We have 10 sheets that contain aluminium and want one with a band gap of 2.0 eV, give or take 0.1 eV. The band gap is obtained from LDA calculations in VASP, for one candidate after another. The following table collects the mean nearest-neighbour distance of the candidates, as found in earlier calculations.

```
candidate     mean nearest-neighbour distance (Å)
AlN                                         1.789
Al4TeSeS2                                   2.398
Al2SeS                                      2.366
AlB3N4                                      1.488
Al2Ga2TeSeS2                                2.392
Al3BN4                                      1.610
AlBN2                                       1.526
Al4N3Cl3                                    1.906
Al2TeI2                                     2.875
Al3TeSeS                                    2.406
```

For sheets that contain aluminium, previous results suggest that the band gap is mostly smaller where the mean nearest-neighbour distance is larger. The choice is guided by this. The search begins with Al2Ga2TeSeS2, which gives 1.2 eV. To bring the value up, we pick Al4N3Cl3, whose mean nearest-neighbour distance of 1.906 Å is smaller. This yields 3.0 eV. The result lies above the target. We therefore move to Al2SeS, with a larger mean nearest-neighbour distance of 2.366 Å, and obtain 2.0 eV. This is the crystal we were looking for, and the search ends here.